Which of 9 films with (11-20) faces has an ionisation energy of 3.9 eV, within 0.1 eV? To find out, the ionisation energy is calculated for one candidate at a time with HSE06@PBE in GPAW. The structures used here were not relaxed with the same method but had been relaxed beforehand with PBEsol. Before the search begins, it helps to recall the band gap of each candidate, which earlier calculations have already provided. These values are given in the following table.

```
candidate	crystal structure	film	band gap (eV)
GaInN2(11-20)	–	7 Å, Ga at the surface	1.879
Al4Ga2Sb3P3(11-20)	–	9 Å, P at the surface	1.212
Al2O3(11-20)	R-3c	9.5 Å	5.043
Cs2BrCl(11-20)	R-3m	5.0 Å	5.272
Al5Ga3In2N10(11-20)	–	8 Å, In at the surface	2.461
LaLuY2O6(11-20)	P3m1	7.4 Å	4.272
AlGaInN3(11-20)	P3m1	9.8 Å	2.065
Na4HgP2(11-20)	R-3m	9.9 Å	1.464
NaSnN(11-20)	P6_3mc	8.3 Å	1.201
```

Among films with (11-20) faces, a larger band gap has mostly gone together with a higher ionisation energy in earlier results, and the search uses this to decide which candidate to try.

For the first candidate, Cs2BrCl(11-20), the ionisation energy is found to be 6.4 eV. Because the last value is too high, the next candidate should have a smaller band gap. AlGaInN3(11-20), at 2.065 eV, is chosen and yields 6.1 eV. Since the value lies above the target, we turn to a crystal with a smaller band gap, namely NaSnN(11-20) with 1.201 eV, and obtain 3.9 eV. This is within the tolerance around the target of 3.9 eV, so the crystal sought has been found.